# Tuning the volume per atom of GaCoCuSb (Pmc2_1) by biaxial strain in the (001) plane

At which biaxial strain in the (001) plane does the volume per atom of GaCoCuSb (Pmc2_1) reach 15.25 Å³, within 0.02 Å³? We answer this with PBEsol calculations in VASP 6.6.1. The choice of settings is limited to -2, -1, 0, +1 and +2 %.

At 0 %, the first calculation yields 15.14 Å³. The value so far is too low. Since stretching a crystal usually gives it more volume, the next run uses +2 %. It gives 15.38 Å³. A straight line through the last two points hits the target at about +0.9 %. At +1 %, the closest available, we obtain 15.26 Å³. The value is close enough to the target, so the search ends after three runs.